Screening films that contain tantalum by surface energy

The task is to find, among 16 films that contain tantalum, a crystal with a surface energy of 0.385 J/m², to within 0.090 J/m². Each candidate is calculated separately with PBEsol in Quantum ESPRESSO. The following table gives the mean nearest-neighbour distance of the candidates, taken from earlier calculations.

| candidate | crystal structure | film | mean nearest-neighbour distance (Å) |
|---|---|---|---|
| TiTa(010) | Cmmm | 6.9 Å | 2.717 |
| TaNb2N3(010) | Cm | 8.8 Å | 2.138 |
| Ba2YTaO6(110) | Fm-3m | 6.0 Å | 2.105 |
| BaTaSbO6(11-20) | P312 | 10.7 Å | 2.012 |
| TaNbRu2(110) | P4/mmm | 8.6 Å | 2.626 |
| ZrTa2(100) | I4/mmm | 5.0 Å | 2.756 |
| TaW2(001) | Fmmm | 20.3 Å | 2.719 |
| Ta2AlCu(110) | Pmmm | 9.2 Å | 2.694 |
| HfTaSi(010) | Ima2 | 12.6 Å | 2.615 |
| Sc2TaNbO8(001) | Immm | 6.8 Å | 1.958 |
| TaW(010) | Cmme | 6.9 Å | 2.723 |
| TiTaCo2Si2(100) | Pmn2_1 | 5.5 Å | 2.353 |
| TaC(001) | rock salt | 11.1 Å | 2.171 |
| TaWMo(010) | Amm2 | 9.0 Å | 2.698 |
| TaNO(100) | P2_1/c | 9.8 Å | 1.981 |
| TiTaSi4(010) | Amm2 | 3.5 Å | 2.470 |

The search is guided by earlier results for films that contain tantalum: where the mean nearest-neighbour distance is larger, the surface energy is mostly higher too.

1. We start with TaW2(001) and obtain a surface energy of 3.504 J/m².
2. We need a lower value and therefore a smaller mean nearest-neighbour distance. The next candidate, TaNO(100) (1.981 Å), yields 1.409 J/m².
3. The result exceeds the target. We pick a crystal with a smaller mean nearest-neighbour distance, Sc2TaNbO8(001) at 1.958 Å, and obtain 0.411 J/m².

The search ends with this crystal, which meets the target after three runs.